We search 12 crystals of space group P4/nmm that contain chlorine for a refractive index of 2.23, within 0.02. Each candidate is calculated in turn with PBE in VASP 6.6.1.

The minimum direct gap of each candidate is known from earlier calculations:

\begin{tabular}{lr}
\hline
candidate & minimum direct gap (eV) \\
\hline
CaClF & 5.692 \\
ScClO & 4.181 \\
BaBrCl & 4.405 \\
BaHCl & 3.460 \\
CaHCl & 3.909 \\
BaClF & 5.444 \\
PbClF & 3.463 \\
PbBrCl & 2.878 \\
LaClO & 4.099 \\
SrClF & 5.949 \\
SrHCl & 4.038 \\
YClO & 5.125 \\
\hline
\end{tabular}

Among crystals of space group P4/nmm that contain chlorine, earlier results link a larger minimum direct gap to a lower refractive index in most cases. We use this to choose.

A first calculation on BaBrCl gives 1.84. Too low. Next is BaHCl, whose minimum direct gap is smaller at 3.460 eV. The result is 1.89. The result falls short of the target. We move to PbBrCl, with a smaller minimum direct gap of 2.878 eV, and get 2.24. This is the crystal sought. The search ends after three runs.